The question is which of 12 crystals of three elements has a shear modulus of 100.58 GPa, within 3.00 GPa. The shear modulus is calculated for one candidate at a time with SevenNet-l3i5 in SevenNet.

The following table lists the previously calculated mean nearest-neighbour distance of each candidate.

| candidate | structure | mean nearest-neighbour distance (Å) |
|---|---|---|
| YGaTl | P-62m | 2.951 |
| Zn3CdO4 | Pm-3m | 2.239 |
| Pt2SiGe3 | Pn-3m | 2.579 |
| RuPbO4 | Cmmm | 2.018 |
| HfTiO2 | P-6 | 2.110 |
| GaIrO4 | I4_1md | 1.957 |
| ZnHgS2 | P3m1 | 2.425 |
| Ni4Si3Ge | Pm | 2.303 |
| Al6CoRu3 | P3m1 | 2.495 |
| HfSnO4 | P-42_1m | 2.089 |
| FeCo2Pd | P2/m | 2.591 |
| Mg3ZnO4 | P4/mmm | 2.130 |

The choice was guided by a trend seen in earlier results for crystals of three elements: a larger mean nearest-neighbour distance mostly comes with a lower shear modulus.

For YGaTl, taken as the first candidate, 11.58 GPa is obtained. This is too low, so a crystal with a smaller mean nearest-neighbour distance is taken next: HfTiO2, with a mean nearest-neighbour distance of 2.110 Å. It gives 99.35 GPa. With the target of 100.58 GPa matched within tolerance, the search ends at this crystal after two runs.